Determination of the share of As replaced by P that gives AlInAs2 (Cm) a prescribed mean nearest-neighbour distance

This entry determines the share of As replaced by P at which AlInAs2 (Cm) attains a mean nearest-neighbour distance of 2.4356 Å, within a tolerance of 0.0040 Å. The calculations use r2SCAN and were run in VASP. The available settings are restricted to 0, 16.7, 50, 83.3 and 100 %, and no intermediate values can be computed.

At 100 %, the starting point, the result is 2.4085 Å. A value that is too low at the extreme setting used first confines the search to one side. Accordingly, the next run is made at 50 % and gives 2.4373 Å. The deviation from the target is within the tolerance, and the search ends here. An interpolation between the runs places the exact value of 2.4356 Å at approximately 53.0 %.